The target is a lattice parameter c of 14.6403 Å for La2WS6 (R-3), within 0.0200 Å. The setting to vary is pressure. Each run uses PBE in GPAW. The settings at which a calculation may be performed are restricted to 0, 1.5, 3 and 4.5 GPa.

The first run is at 4.5 GPa. It gives 14.5520 Å. So far the result was too low. It is known that pressure usually shortens the lattice parameters. That pointed to 3 GPa as the next setting. The run gave 14.6398 Å. The target is met within the tolerance. That ends the search after two runs.